Finding a target band gap among crystals of space group Pm

I looked among 13 crystals of space group Pm for a band gap of 2.799 eV, within 0.200 eV. The band gap was calculated for one candidate after another, with vdW-DF-C09 in SIESTA 5.4.2. All calculations start from structures that I relaxed earlier with PBEsol.

Below, each candidate is listed with its known mean atomic mass.

```
candidate    mean atomic mass (u)
Cu3Ag3Sn2                      94
CsRb3Ba4I12                   123
CoNiPt2Si4                     78
Ga5In3As8                      81
HfSi5N8                        31
Ga5In3P8                       59
Ni6Ir2Si3Ge                    74
Fe4CoNi                        57
Al4AsP3                        34
Si5GeN8                        23
Ti2PtIrSi4                     74
Al8SbAs7                       54
Ga5In3N8                       50
```

I relied on a trend seen in earlier results for crystals of space group Pm: where the mean atomic mass is higher, the band gap mostly falls. For the first candidate, Ni6Ir2Si3Ge, the band gap is 0.000 eV. That is too low, so I turned next to a crystal with a lower mean atomic mass: Si5GeN8, whose mean atomic mass is 23 u. It gives 3.974 eV. The linear estimate from the last two results is a mean atomic mass of about 38 u. Among the remaining crystals, Al4AsP3 with 34 u is nearest, and its result is 1.357 eV. A straight line through the last two results puts the target at a mean atomic mass of about 28 u. Of the remaining candidates, HfSi5N8 comes closest (31 u), and it gives 2.858 eV. This crystal is the one I was looking for.